For Sr2AlBiO6 (Fm-3m), we look for the pressure that gives a minimum direct gap of 0.71 eV within 0.02 eV, using LDA calculations in FLEUR. Before these calculations, we relax the crystal structures with r2SCAN. We restrict the calculations to the settings 0, 3, 6 and 9 GPa, since the setup admits no others.

At 0 GPa, the first calculation yields 0.22 eV. The first run uses the outermost setting and returns a value that is too low, so every remaining candidate lies on one side of it. The next run uses 3 GPa and gives 0.39 eV. A straight line through the last two runs reaches the target at about 8.6 GPa. The nearest available setting is 9 GPa, and it gives 0.71 eV. The value falls within the tolerance. We stop the search.